# Matching a target electron affinity within a set of films that contain cadmium

Among 12 films that contain cadmium, we look for an electron affinity of 3.94 eV, give or take 0.04 eV. The candidates are calculated one after another using PBE in Quantum ESPRESSO 7.5.

The table below lists the mean nearest-neighbour distance for every candidate, taken from earlier calculations.

\begin{tabular}{lrrr}
\hline
candidate & crystal structure & film & mean nearest-neighbour distance (Å) \\
\hline
MgZn4CdO6(010) & Cm & 15.1 Å & 1.98 \\
AlInCdO4(11-20) & R3m & 8.4 Å & 1.99 \\
CdHgSeS(11-20) & – & 8 Å, Se at the surface & 2.54 \\
CdSiO3(100) & C2/m & 13.5 Å & 1.76 \\
Cd3TeSeS(010) & Imm2 & 8.9 Å & 2.62 \\
BeCdHgTe3(11-20) & P3m1 & 4.5 Å & 2.59 \\
CdSiSbN(11-20) & P3m1 & 5.9 Å & 2.03 \\
CdO(110) & zinc blende & 7.3 Å & 2.16 \\
MgZn2CdO4(010) & Cm & 5.1 Å & 1.95 \\
ZnCdSe2(11-20) & P3m1 & 6.3 Å & 2.49 \\
CdTe(110) & zinc blende & 9.3 Å & 2.82 \\
Cd5Te3Se2(110) & – & 12 Å, Se at the surface & 2.74 \\
\hline
\end{tabular}

For films that contain cadmium, earlier results suggest a simple guide: a larger mean nearest-neighbour distance usually comes with a smaller electron affinity.

For CdHgSeS(11-20), the first candidate, we obtain 4.52 eV. Since the result is above the target, we pick a crystal with a larger mean nearest-neighbour distance, namely CdTe(110) (2.82 Å). It gives 3.95 eV. This is close enough, so the search ends with this crystal after two runs.